Search for the biaxial strain in the (11-20) plane that brings the mean nearest-neighbour distance of MgTe (wurtzite) to 2.8226 Å, within 0.0020 Å, using PBE calculations in SIESTA. We are restricted to -2, -1, 0, +1 and +2 %. Any other setting cannot be run.

Run 1, at +1 %, gives 2.8412 Å. As the value is too high and stretching a crystal usually moves its atoms apart, the search moves to 0 %. This gives 2.8349 Å. A straight line through the last two runs reaches the target at about -2.0 %. Nearest available setting is -2 %, which gives 2.8126 Å. From a linear estimate the target lies at about -1.1 %. The run at -1 %, as near as is available, gives 2.8217 Å. Inside the tolerance, so search finished. Total: four runs.